Among 10 crystals of space group P2_1, we want one with a minimum direct gap of 0.59 eV, give or take 0.10 eV. The calculations use HSE06 in VASP 6.6.1 and treat one candidate per run. All structures were first relaxed with r2SCAN and then used as they were.

To guide the choice, here is the mean atomic mass of every candidate, known before the search.

\begin{tabular}{lr}
\hline
candidate & mean atomic mass (u) \\
\hline
ScTaO4 & 48.32 \\
Sn2PN3 & 51.74 \\
Ru2SiGe & 75.71 \\
SiGe4Sn & 72.89 \\
VPb2Se2ClO8 & 56.19 \\
Si2PN3 & 21.53 \\
GeSn & 95.67 \\
Ge4SnC & 70.21 \\
Ge2PN3 & 36.38 \\
Pt2PN3 & 77.19 \\
\hline
\end{tabular}

The search is guided by a trend seen in earlier results for crystals of space group P2_1. Those with a higher mean atomic mass mostly have a smaller minimum direct gap. Our first calculation, for Sn2PN3, gives a minimum direct gap of 1.09 eV. The target lies below this result, so the search continues with Ge4SnC, which has a higher mean atomic mass of 70.21 u. It yields 1.03 eV. That is too high, so the next candidate has a higher mean atomic mass: Pt2PN3, with 77.19 u. It gives 1.24 eV. The result for Pt2PN3 does not follow the rule of thumb and moves away from the target. We keep in mind that the mean atomic mass is not the only factor and go on. Since the value is too high, we pick GeSn, whose mean atomic mass is higher at 95.67 u. The calculation gives 0.53 eV. This crystal therefore meets the target of 0.59 eV, and the search is complete after four runs.